# Finding the biaxial strain in the (100) plane that sets the mean nearest-neighbour distance of SiGe2Sn3N8 (Pm)

We look for the biaxial strain in the (100) plane at which SiGe2Sn3N8 (Pm) has a mean nearest-neighbour distance of 1.8547 Å, within 0.0007 Å. The runs use r2SCAN in VASP. The available settings are -1.5, -0.75, 0, +0.75 and +1.5 %. No other settings can be run.

We start at 0 %. The result is 1.8611 Å. So far the result is too high. We know that stretching a crystal usually moves its atoms apart. This points to -0.75 %, which gives 1.8576 Å. A straight line through the last two points gives about -1.37 %. The nearest available setting is -1.5 %. It yields 1.8550 Å. That matches 1.8547 Å within the tolerance, and the search is done.